For VB2 (P6/mmm), we look for the biaxial strain in the (0001) plane at which the minimum optical phonon frequency comes to 509 cm⁻¹ within 1 cm⁻¹. All runs use LDA and are done in CP2K. Runs can be done at -2.4, -1.6, -0.8 and 0 %, but not at any setting in between or beyond.

At 0 %, the first result is 496 cm⁻¹. The value from the first run, taken at one end of the settings, is too low. Settings on one side are all that is left to try. Next comes −0.8 %, giving 502 cm⁻¹. From a straight line through the two latest results, the target should be reached at about −1.73 %. Running at −1.6 %, the nearest option, gives 509 cm⁻¹. This result is close enough, so no further runs are needed.